### A target Young's modulus among crystals of space group P2

This section seeks, among 10 crystals of space group P2, one whose Young's modulus is 293 GPa within 9 GPa. Each candidate is calculated in turn with PET-MAD-S 1.6 in UPET.

For each candidate, the formation energy is already known from earlier calculations and is given in the following table.

| candidate | formation energy (eV/atom) |
|---|---|
| ZrHfTiWSi8 | -0.4061 |
| ZrWGe4 | -0.1772 |
| TiTaMoSi6 | -0.4683 |
| Si4GeSn3 | 0.1409 |
| Ta2SiGe2PbC2 | 0.3954 |
| TiTaVSi6 | -0.4752 |
| HfVMoSi6 | -0.3993 |
| Si10GeSn5 | 0.1329 |
| TaNbGe4 | -0.2615 |
| ZrTiMoSi6 | -0.4473 |

The choice of the next candidate draws on earlier results for crystals of space group P2: there, a higher formation energy mostly accompanies a lower Young's modulus.

1. A first calculation for TiTaVSi6 yields 314 GPa.
2. Since the value is too high, a crystal with a higher formation energy is chosen next. This is ZrHfTiWSi8, with -0.4061 eV/atom, and it gives 252 GPa.
3. The last two results, joined by a straight line, point to a formation energy of about -0.4518 eV/atom. With -0.4473 eV/atom, ZrTiMoSi6 comes closest of the remaining candidates. Its result is 290 GPa.

With this result inside the tolerance, the search among crystals ends after three runs.